# Tuning the Fermi velocity of NbRu (P4/mmm) through the pressure

The question was at which pressure the Fermi velocity of NbRu (P4/mmm) reached 4.571 ×10⁵ m/s, within 0.010 ×10⁵ m/s. We answered it with PBE calculations in CP2K. The available settings were 0, 3, 6 and 12 GPa. No others could be used.

We started at 12 GPa. The result was 4.731 ×10⁵ m/s. The first run sat at the edge of the available settings, and its value came out too high. That left one side to search. 6 GPa came next and gave 4.622 ×10⁵ m/s. From the last two runs, a straight line gave about 3.2 GPa. We took 3 GPa, the closest available. It gave 4.565 ×10⁵ m/s. That met the tolerance. The search was over after three runs.

All runs described above are collected here, in the order in which they were done.

```json
[
  {"pressure (GPa)": 12, "mean Fermi velocity (×10⁵ m/s)": 4.731},
  {"pressure (GPa)": 6, "mean Fermi velocity (×10⁵ m/s)": 4.622},
  {"pressure (GPa)": 3, "mean Fermi velocity (×10⁵ m/s)": 4.565}
]
```